Which biaxial strain in the (001) plane gives Ti2CN (P4/mmm) a volume per atom of 9.73 Å³ within 0.02 Å³? Runs with PBEsol in Quantum ESPRESSO 7.5 answer this. Only the settings 0, +1, +2 and +3 % are available for runs.

The first run, at 0 %, gives 9.57 Å³. The value so far is too low. Since stretching a crystal usually gives it more volume, the next setting is +1 %, which gives 9.72 Å³. The search is complete after two runs, as this result lies within tolerance.